Target: a mean nearest-neighbour distance of 2.3320 Å, within 0.0400 Å. Candidates: 12 crystals of space group Cm. Method: PBEsol in GPAW 26.7.0, one candidate per run. The table below gives the mean atomic mass for each candidate.

```
candidate      mean atomic mass (u)
GeSn2Sb                         108
BaSrSb2O6                        56
Pb2TeSe                         155
Mg3HgTeS3                        62
Al2InB3N6                        24
Ge3Sn3Te3SeS2                    92
Rb4Sb3Br3                        95
Si3Ge13                          64
ZnHg3S4                          99
WMoAs2P2                         82
Al6Pt6W                         117
Si7Pb                            50
```

Earlier results for crystals of space group Cm show that those with a higher mean atomic mass mostly have a larger mean nearest-neighbour distance. This guides the choice of candidates.

The search starts with Al2InB3N6, which gives 1.5995 Å. Since the value is below the target, WMoAs2P2 is chosen next for its higher mean atomic mass of 82 u. It yields 2.3554 Å. With this result the target of 2.3320 Å is met. This is the crystal sought.